# Finding a target volume per atom among crystals of space group R3m

The task here is to find, among 8 crystals of space group R3m, a crystal whose volume per atom is 21.47 Å³ within 0.60 Å³. Each candidate is calculated in turn with PBEsol in VASP.

The known values of the mean atomic mass for all candidates are collected in the table below.

```
candidate  mean atomic mass (u)
C3N4                      13.15
InSb3                    120.03
Ga8Sb3P5                  67.37
BAs                       42.87
SnSe2                     92.22
InSe                      96.90
HfO2                      70.16
ZnCdTe2                  108.25
```

Earlier results for crystals of space group R3m show that those with a higher mean atomic mass mostly have a larger volume per atom. We use this to guide the choice among the candidates.

1. The first candidate is BAs. Its volume per atom is 13.64 Å³.
2. This is too low, so the next candidate should have a higher mean atomic mass. We take HfO2, with a mean atomic mass of 70.16 u, and obtain 13.91 Å³.
3. Since the value is too low, we choose ZnCdTe2, which has a higher mean atomic mass of 108.25 u. The calculation yields 31.45 Å³.
4. If the value changed linearly with the mean atomic mass, the target would lie at about 86.58 u. Of the candidates still open, SnSe2 (92.22 u) is the closest, and it gives 24.00 Å³.

Here the search stops with no hit. The rule behind the search, applied to the results gathered so far, calls for a mean atomic mass between 70.16 u and 92.22 u. No candidate left untried lies between these bounds. The best result obtained is still that of SnSe2, which gave 24.00 Å³.